Among 11 films that contain potassium, a crystal with an ionisation energy of 4.488 eV, within 0.100 eV, was sought. Candidates were calculated one after another with r2SCAN in VASP. The band gap of each candidate was already known from earlier calculations and is listed below.

| candidate | crystal structure | film | band gap (eV) |
|---|---|---|---|
| KInS2(11-20) | R-3m | 7.8 Å | 2.963 |
| KCl(110) | rock salt | 8.8 Å | 5.141 |
| KBrO3(11-20) | R3m | 5.9 Å | 4.941 |
| KTcO4(001) | I4_1/a | 6.3 Å | 3.854 |
| KMgBi(100) | P4/nmm | 12.2 Å | 0.811 |
| KClO3(11-20) | R3m | 17.1 Å | 5.728 |
| KCSN(010) | Pbcm | 6.6 Å | 4.888 |
| KBiS2(11-20) | R-3m | 10.4 Å | 1.442 |
| KHgS(001) | C2/m | 14.2 Å | 1.348 |
| KAuS(100) | Cmcm | 15.7 Å | 2.392 |
| KAgBr2(10-10) | P-3m1 | 7.3 Å | 2.851 |

In selecting candidates, I relied on the trend found earlier for films that contain potassium: those with a larger band gap mostly showed a higher ionisation energy.

For the first candidate, KMgBi(100), the calculation gave an ionisation energy of 3.660 eV.

This was too low, so a crystal with a larger band gap was tried next: KBiS2(11-20), with a band gap of 1.442 eV. It gave 4.456 eV.

It was thus the crystal the search had aimed at, and no further candidates were examined.